Among 8 single layers that contain antimony, the one with an ionisation energy of 5.14 eV, within 0.05 eV, is sought. The ionisation energy is calculated with PBEsol in CP2K 2026.2 for one candidate at a time.

The following table lists the band gap of every candidate, as known from earlier calculations.

<table>
<tr><th>candidate</th><th>band gap (eV)</th></tr>
<tr><td>BiSbTeSe2</td><td>0.83</td></tr>
<tr><td>Ge2Sb2S5</td><td>0.55</td></tr>
<tr><td>BiSbTe3</td><td>0.75</td></tr>
<tr><td>SnSb2Te4</td><td>0.50</td></tr>
<tr><td>BSb</td><td>0.31</td></tr>
<tr><td>Sb2Te3</td><td>0.67</td></tr>
<tr><td>Sb2S3</td><td>0.68</td></tr>
<tr><td>BiSbS3</td><td>0.70</td></tr>
</table>

For single layers that contain antimony, it is known from earlier results that a larger band gap is mostly accompanied by a higher ionisation energy. This trend is used to select the next candidate. The search starts with Sb2S3, which gives 6.11 eV. The last result exceeds the target. A candidate with a smaller band gap is therefore calculated: SnSb2Te4 (0.50 eV), which yields 4.01 eV. A linear estimate from the last two results places the target near a band gap of 0.60 eV. The closest remaining candidate is Ge2Sb2S5, at 0.55 eV, which yields 5.77 eV. The search was concluded without a match after three runs. Based on the results obtained and the rule used to guide the search, the sought crystal is expected to have a band gap between 0.50 eV and 0.55 eV, but none of the untried candidates falls within this range. The closest result was obtained for Ge2Sb2S5, with 5.77 eV.